Our aim is a band gap of 1.23 eV for AlB3PN3 (Pmm2), within 0.01 eV, by choosing the pressure. We find the right setting through PBE+D3(BJ) calculations done with ABINIT. For this question, results are available only for 0, 1.5, 3 and 4.5 GPa.

At 0 GPa, the first calculation yields 1.33 eV.
Too high at the first, end-of-range setting. That leaves settings on one side only. The next, 3 GPa, gives 1.14 eV.
A straight line through the last two runs reaches the target at about 1.6 GPa. The nearest setting available is 1.5 GPa, which gives 1.23 eV.
That lies close enough to the target of 1.23 eV, and the search is complete after three runs.